Question: which of the 12 films that contain tellurium has an electron affinity of 4.036 eV, within 0.040 eV? The electron affinity is calculated with PBEsol in GPAW, one candidate at a time. Band gap of the candidates, from earlier calculations:

```
candidate          crystal structure                     film  band gap (eV)
HfTiTeO3(001)                      –   7 Å, Te at the surface          0.487
LiSbTe2(100)                 P-42_1m                   14.6 Å          0.501
Ge5Te4S(010)                      Cm                    8.2 Å          0.584
CdTe(110)                          –  14 Å, Te at the surface          1.222
Bi2Sb2Te3S3(010)                  Cm                    4.1 Å          1.443
MgHg2Te2S(100)                  Imm2                    8.9 Å          0.655
Cd2TeS(11-20)                    R3m                    4.4 Å          2.064
SnPb2Te2Se(10-10)              P-3m1                    7.7 Å          0.545
Zn5Te2S3(110)                      –  10 Å, Te at the surface          1.239
MgZn2Te3(11-20)                 P3m1                    6.5 Å          1.691
BaTe3(100)                   P-42_1m                   11.9 Å          0.916
Ge3TeSeS(010)                     Cm                    7.9 Å          0.722
```

Trend for films that contain tellurium from earlier results: larger band gap, mostly smaller electron affinity. The candidates are chosen accordingly.

First candidate: Ge3TeSeS(010), with an electron affinity of 4.139 eV.

Since the last result is too high, the next candidate has a larger band gap: BaTe3(100), at 0.916 eV, giving 4.035 eV.

The target is 4.036 eV, and this crystal meets it. Total: two runs.